**Matching a required band gap within crystals of space group R-3**

Using G0W0@PBEsol in VASP, we calculate the band gap of 13 crystals of space group R-3 in sequence until one reaches 3.4 eV within 0.3 eV. The crystal structures were relaxed beforehand with PBEsol. The following table gives the known mean atomic mass of every candidate.

| candidate | mean atomic mass (u) |
|---|---|
| Al2O3 | 20 |
| MgSnO3 | 38 |
| LiPF6 | 19 |
| MgTiO3 | 24 |
| SiGe3O8 | 31 |
| MgZrB2O6 | 23 |
| TeSO6 | 32 |
| LiAsF6 | 24 |
| CaCdC2O6 | 27 |
| LaCd2SbO6 | 58 |
| Ba2LaSbO6 | 63 |
| AlGaO3 | 29 |
| TiHgB2O6 | 37 |

Prior data on crystals of space group R-3 link a higher mean atomic mass with a smaller band gap in most cases. This relation directs the search. Starting with AlGaO3, we obtain a band gap of 6.4 eV. This is too high, so a crystal with a higher mean atomic mass follows: MgSnO3, with 38 u. It gives 4.6 eV. Too high: the next candidate needs a higher mean atomic mass. LaCd2SbO6, at 58 u, yields 3.2 eV. With the target of 3.4 eV met, this crystal is the one sought, found after three runs.